This search looks for the pressure at which H4CSN2 (Pmc2_1) reaches a minimum direct gap of 5.465 eV, within 0.010 eV. I ran the calculations with r2SCAN0 in VASP 6.6.1. All structures used here had first been relaxed with HSE06+D3. Only the settings 0, 1, 2 and 4 GPa are open to me for calculations.

Starting point: 0 GPa, result 5.580 eV.

I started at the end of the available range and got a value that was too high. That leaves only the settings on one side, and I continued with 1 GPa, which gave 5.466 eV.

The result lies within the tolerance of the target, so no further runs are needed.